Screening sheets that contain manganese for a desired electron affinity

The question considered here is which of 11 sheets that contain manganese reaches an electron affinity of 3.09 eV to within 0.06 eV. Calculations in VASP 6.6.1 with HSE06 address it, candidate by candidate. Prior to these calculations, the crystal structures were relaxed with PBE. For each candidate, the band gap has been determined in previous calculations, as summarised in the table below.

| candidate | band gap (eV) |
|---|---|
| MnBi2S4 | 1.81 |
| MnBi2Te2Se2 | 1.37 |
| MnBi2Te4 | 1.47 |
| MnCl2 | 4.75 |
| MnBi2Se4 | 1.42 |
| MnSb2Te2Se2 | 1.05 |
| MnI2 | 3.34 |
| MnBr2 | 4.23 |
| La2MnTe2Se2 | 2.23 |
| MnF2 | 4.90 |
| Mn2CrO6 | 2.03 |

The choice of candidates draws on earlier results for sheets that contain manganese, which indicate that a larger band gap mostly goes together with a smaller electron affinity.

Starting with MnBi2Te2Se2, the calculated electron affinity is 4.43 eV. The result is above the target, which points to a crystal with a larger band gap. For MnI2, with a band gap of 3.34 eV, the value obtained is 3.18 eV. Since the result exceeds the target, the next candidate is chosen with a larger band gap. This is MnCl2, with a band gap of 4.75 eV, and its calculation yields 3.08 eV. As this value is within the tolerance of the target, the search is concluded, and this crystal is the one sought.